To find which of 10 crystals that contain rubidium has a band gap within 0.10 eV of 0.71 eV, I calculated the candidates in turn with LDA (VWN), using FLEUR. The structures themselves come from an earlier relaxation with PBEsol.

The table below gives the mean atomic mass of each candidate, known before the search.

| candidate | structure | mean atomic mass (u) |
|---|---|---|
| RbAuTe | P6_3/mmc | 136.68 |
| RbKSn2O3 | R-3m | 58.57 |
| RbGeI2Br | Cm | 98.36 |
| Rb3I2Br | P4/mmm | 98.35 |
| RbBr | rock salt | 82.69 |
| Rb2SnCl6 | Fm-3m | 55.82 |
| Rb4KNaAu2O2 | P4/mmm | 82.99 |
| CsRb | CsCl type | 109.19 |
| CsRbSnI6 | F-43m | 122.05 |
| Rb3Sb | P6_3/mmc | 94.54 |

Earlier results for crystals that contain rubidium show that those with a higher mean atomic mass mostly have a smaller band gap, so I used that to guide my choice. First up was CsRb, at 0.00 eV. Too low. Next I took Rb3I2Br, whose mean atomic mass is lower (98.35 u), and got 3.11 eV. Following a straight line through the last two results, the target lies at a mean atomic mass of about 106.72 u. The nearest crystal left is RbGeI2Br (98.36 u), and its result was 0.76 eV. So this one fits, and I did not need to look further.